We seek the biaxial strain in the (001) plane at which Sr2MoO4 (I4/mmm) attains a density of 5.903 g/cm³, within 0.020 g/cm³, using PET-OMAD-S calculations in UPET. Calculations are, however, available only at -3, -1.5, 0, +1.5 and +3 %, so the answer must be drawn from these settings alone.

At 0 %, the calculation yields 5.783 g/cm³.

Because stretching a crystal usually lowers its density, a value that is too low indicates which side of the range to explore. The next run, at -1.5 %, yields 5.896 g/cm³. This falls within the tolerance, and the search concludes after two runs.